### On the biaxial strain in the (100) plane required for a specified in-plane stress in VSnS4 (P2/m)

Calculations with PBE+D3(BJ) in GPAW are used to find the biaxial strain in the (100) plane at which the in-plane stress of VSnS4 (P2/m) matches -4.8 GPa, with a tolerance of 0.4 GPa. Runs were possible at -3, -1.5, +1.5 and +3 % only, and the discussion below is confined to these settings.

The search begins at -1.5 %, where the result is -2.3 GPa.

At -3 %, the calculation gives -4.8 GPa. This setting was selected because the preceding value was too high and because more stretching needs more tensile stress. The result agrees with the target of -4.8 GPa to within the tolerance, so no further runs are required.